We search 11 crystals of space group Cmmm for one with a maximum zone-centre phonon frequency without LO shift of 354.7 cm⁻¹ within 20.0 cm⁻¹, calculating the maximum zone-centre phonon frequency without LO shift with PET-OMat-S in UPET 0.3.1 for one candidate at a time.

We list the known mean atomic mass of all candidates below.

```
candidate,mean atomic mass (u)
Nb3WO8,49.21
Al3Ni2Ru,49.90
MnCu5,62.11
MnCr2Ni2Pt3,107.69
BaScInSi2,70.66
MnFe2Co,56.39
MoTe3O12,41.92
MgCoF4,26.54
Co3Si2Ge,50.93
Ti3Nb2WN6,49.77
CuRh,83.23
```

Among crystals of space group Cmmm, a higher mean atomic mass mostly goes with a lower maximum zone-centre phonon frequency without LO shift in earlier results. We use this trend to choose the next candidate.

The first candidate, Nb3WO8, gives 689.6 cm⁻¹. Being above the target, this points to a crystal with a higher mean atomic mass, and BaScInSi2, at 70.66 u, yields 448.2 cm⁻¹. The straight line through the last two results meets the target at a mean atomic mass of about 78.97 u, so CuRh, with 83.23 u, comes next. It gives 244.6 cm⁻¹. Search terminated without result. From the results so far and the search rule, the sought crystal should have a mean atomic mass between 70.66 u and 83.23 u. None of the untried candidates falls in this interval. Closest value obtained: 448.2 cm⁻¹, for BaScInSi2.